**Screening crystals of space group R3 for a wanted density**

This search goes through 12 crystals of space group R3 to find one with a density of 8.0 g/cm³, within 0.2 g/cm³. The density is calculated for one candidate at a time, using PBEsol in VASP 6.6.1.

The table below gives the mean atomic mass of each candidate, which is known beforehand.

| candidate | mean atomic mass (u) |
|---|---|
| TiRu2BiO6 | 55.50 |
| Sc2FeRuO6 | 34.28 |
| SrTiFe2O6 | 34.32 |
| GaAu4Pb | 177.47 |
| Rh3IrSb4Se4 | 108.66 |
| ScGa2InO6 | 39.52 |
| BaSrScSbO6 | 48.77 |
| Si6GeC5 | 25.10 |
| TiFe2BiO6 | 46.45 |
| LuGa2InO6 | 52.52 |
| GaFeSb2O6 | 46.51 |
| MgHfCdGeO6 | 48.38 |

The choice is guided by a trend seen in earlier results for crystals of space group R3: the ones with a higher mean atomic mass mostly have a higher density.

Our first calculation is for Si6GeC5. The result is 3.5 g/cm³. To bring the value up, we choose a crystal with a higher mean atomic mass, namely Rh3IrSb4Se4 (108.66 u). The result is 9.2 g/cm³. That is too high, so we pick a crystal with a lower mean atomic mass next: TiRu2BiO6, whose mean atomic mass is 55.50 u. It gives 8.0 g/cm³. The result falls inside the tolerance, so this crystal is the one we were after.